Among 10 crystals that contain arsenic, which has a bulk modulus of 79.87 GPa, within 0.90 GPa? To find out, we calculated the bulk modulus of one candidate at a time with MACE-MPA-0 in MACE. The table below gives the mean nearest-neighbour distance for each candidate, as obtained in earlier calculations.

| candidate | structure | mean nearest-neighbour distance (Å) |
|---|---|---|
| Al8Sb4As3P | R3m | 2.4961 |
| Al2In3As3N2 | Cm | 2.1959 |
| Tl3AsSe2S | Cm | 2.6639 |
| Li2PbAsN | P4/mmm | 2.3076 |
| Al3Sb2As | P3m1 | 2.5775 |
| Sr2Pd4SbAs2P | P4mm | 2.7026 |
| Li4Mg4AsP3 | P-43m | 2.6071 |
| Al5Sb2As2P | C2 | 2.4688 |
| Al3B3AsP5 | Pmm2 | 2.1198 |
| AlGa4Sb2As3 | Cm | 2.5272 |

For crystals that contain arsenic, earlier results indicate that the bulk modulus is mostly lower where the mean nearest-neighbour distance is larger. The choice of candidates follows this trend.

A first calculation for Al8Sb4As3P gives 62.52 GPa. Too low a value calls for a smaller mean nearest-neighbour distance. The next candidate is Li2PbAsN, at 2.3076 Å, and it gives 59.11 GPa. With Li2PbAsN, the result went the wrong way, which means the mean nearest-neighbour distance is not all that counts. We nevertheless continue the search. Since the result is too low, we moved to a smaller mean nearest-neighbour distance and calculated Al3B3AsP5 (2.1198 Å), obtaining 79.36 GPa. The search is complete: this is the crystal being looked for.